The target was a lattice parameter c of 12.6315 Å, within 0.0200 Å, for Al2In2Sb3As (Imm2), to be reached by choosing the pressure. The calculations were done with PET-OMat-S in UPET. The calculations could be set up only at the following settings: 0, 0.5, 1 and 2 GPa.

At 0 GPa, the first result was 12.7380 Å.
The last value was too high. The next setting, 1 GPa, was taken from the side indicated by the fact that pressure usually shortens the lattice parameters, and the run gave 12.6232 Å.
That value was close enough to 12.6315 Å, and the search stopped there, having taken two runs.